### Control of the uniaxial stress of Ti2GeC (P6_3/mmc) through the strain along [0001] under uniaxial stress

The question here is at which strain along [0001] under uniaxial stress the uniaxial stress of Ti2GeC (P6_3/mmc) reaches 2.555 GPa, within 0.400 GPa. I answered it with PBEsol calculations in the unnamed code. I could run the calculations only at the following settings: -1.5, -0.75, +0.75 and +1.5 %.

The starting point was -0.75 %, where the value came out as -1.951 GPa.
It is known that more stretching needs more tensile stress. Because the current value was too low, this pointed to +1.5 % as the next setting, and the run there gave 3.692 GPa.
A linear estimate from the last two results puts the target near +1.05 %. I used the closest available setting, +0.75 %, which gave 1.876 GPa.
This search found no suitable setting. For the neighbouring settings +0.75 % and +1.5 %, the results lie on either side of 2.555 GPa, each outside the tolerance. I take +0.75 %, at 1.876 GPa, as the closest, and linear interpolation suggests about +1.03 %.